The task is to find the strain along [111] under uniaxial stress at which MgO (rock salt) has a volume per atom of 8.994 Å³, to within 0.010 Å³. The answer is sought through LDA calculations in VASP 6.6.1. Only the settings -2.4, -1.6, -0.8 and 0 % may be used for the runs.

The first calculation, at 0 %, yields 9.011 Å³. Given that stretching a crystal usually gives it more volume, a value that is too high points towards -1.6 %. The run at that setting gives 8.916 Å³.

The results at -1.6 % and 0 % lie on either side of the target. A run at the intermediate setting -0.8 % gives 8.963 Å³. The target of 8.994 Å³ lies between the results for -0.8 % and 0 %, which are neighbouring settings, but neither falls within the tolerance. The closer of the two is 0 %, at 9.011 Å³. A linear interpolation between them reaches the target at about -0.28 %.